## Search among crystals of space group P1 for a target minimum direct gap

Among 12 crystals of space group P1, a crystal with a minimum direct gap of 1.856 eV, within 0.200 eV, is sought. Each minimum direct gap comes from a PBE0@PBE calculation in GPAW 26.7.0, done one candidate after another. PBEsol was used beforehand to relax the crystal structures.

Each candidate's mean atomic mass is known beforehand and shown in the table below.

| candidate | mean atomic mass (u) |
|---|---|
| AlGaIn2S6 | 52 |
| BPO4 | 18 |
| HfSiSnO6 | 47 |
| Al5InAs3P3 | 47 |
| HfSiCO6 | 35 |
| AlGaIn2Se6 | 80 |
| Na2H6SeSO10 | 16 |
| Li2H6SeSO10 | 15 |
| BaPb2As2O8 | 64 |
| SnO2 | 50 |
| ZrHf3O8 | 63 |
| AlGaIn2Te6 | 109 |

In earlier results for crystals of space group P1, crystals with a higher mean atomic mass mostly show a smaller minimum direct gap, and the candidates are chosen accordingly.

For the first candidate, Li2H6SeSO10, the result is 6.969 eV. Too high. Next comes BaPb2As2O8, whose mean atomic mass is higher at 64 u, and it gives 5.743 eV. Since the result is too high, AlGaIn2Te6 is chosen for its higher mean atomic mass (109 u). It gives 1.990 eV. That value lies within the tolerance, and the search among crystals ends here after three runs.